The aim is to find, among 12 crystals with the rock-salt structure, one whose bulk modulus equals 142.66 GPa within 6.00 GPa. Candidates are calculated one at a time with MACE-MPA-0, using MACE. For each candidate, the mean nearest-neighbour distance from earlier calculations is given below.

```
candidate,mean nearest-neighbour distance (Å)
SnSe,3.0229
LaN,2.6505
SnTe,3.1985
PbO,2.6367
AlP,2.5326
TiB,2.2493
InP,2.7633
NiH,1.8630
PbTe,3.2826
CdS,2.7530
BAs,2.3325
GeTe,3.0044
```

For crystals with the rock-salt structure, earlier results indicate that the bulk modulus is mostly lower where the mean nearest-neighbour distance is larger. This trend guides the search.

PbTe is calculated first and gives a bulk modulus of 38.52 GPa. To raise the result, we select PbO, with a smaller mean nearest-neighbour distance of 2.6367 Å. Its value is 93.52 GPa. Being below the target, the result calls for a smaller mean nearest-neighbour distance. The next candidate, TiB at 2.2493 Å, gives 190.05 GPa. A straight line through the last two results puts the target at a mean nearest-neighbour distance of about 2.4395 Å. Of the remaining candidates, AlP comes nearest (2.5326 Å), and it gives 96.44 GPa. The linear estimate from the last two results places the target near a mean nearest-neighbour distance of 2.3927 Å. The closest remaining candidate is BAs, at 2.3325 Å, which yields 146.59 GPa. After five runs, the target is met by BAs, with 146.59 GPa.